Target: a shear modulus of 80.10 GPa ± 4.00 GPa, sought among 13 crystals that contain titanium. Each candidate is a separate PET-OMat-S calculation in UPET. Earlier calculations give the following values of formation energy for the candidates:

```
candidate   structure  formation energy (eV/atom)
Ti3Ru2Mo       P4/mmm                      -0.524
ZrTiWC2           R3m                      -0.596
TiGe3           Pm-3n                      -0.022
HfTiSi4          Amm2                      -0.549
Hf2TiRuN4        Pmmm                      -1.213
Ti4Cr2CN        P-3m1                      -0.516
Ti2CoCu            Pm                      -0.215
TiNb4CN4          R3m                      -1.019
Ti5CN4           Immm                      -1.617
ZrTiNbN3         P3m1                      -1.493
Ti2NiSn          Ama2                      -0.264
TiWSi2         Pmc2_1                      -0.393
Ti2TaAlRu4     P4/mmm                      -0.720
```

Earlier results for crystals that contain titanium show that those with a higher formation energy mostly have a lower shear modulus, and this guided the choice of candidates.

1. First candidate: HfTiSi4, 88.53 GPa.
2. To bring the value down, a candidate with a higher formation energy is needed. Ti4Cr2CN, whose formation energy is -0.516 eV/atom, gives 23.41 GPa.
3. Too low. Moving to a lower formation energy, the search takes Ti3Ru2Mo, at -0.524 eV/atom, which returns 73.03 GPa.

The search was closed at this point. Its rule, together with the values found so far, narrows the formation energy of the crystal sought to between -0.549 eV/atom and -0.524 eV/atom. None of the candidates still untried lies within that range, and the closest result remains Ti3Ru2Mo's, at 73.03 GPa.